We want the strain along [0001] under uniaxial stress at which NbPt6Mo (P-6m2) has a density of states near the Fermi level of 0.67 states/eV per atom, give or take 0.01 states/eV per atom, and find it with rev-vdW-DF2 in CP2K 2026.2. The runs are restricted to -2, -1, 0, +1 and +2 %. No other settings can be used.

At 0 %, the first value obtained is 0.62 states/eV per atom. This is below the target. With only one point, the direction is not yet clear, so we try +1 % next, which gives 0.60 states/eV per atom. A linear estimate from the last two runs gives about -2.5 %. The nearest setting we can use is -2 %, and it yields 0.67 states/eV per atom. The result lies within the tolerance, which ends the search after three runs.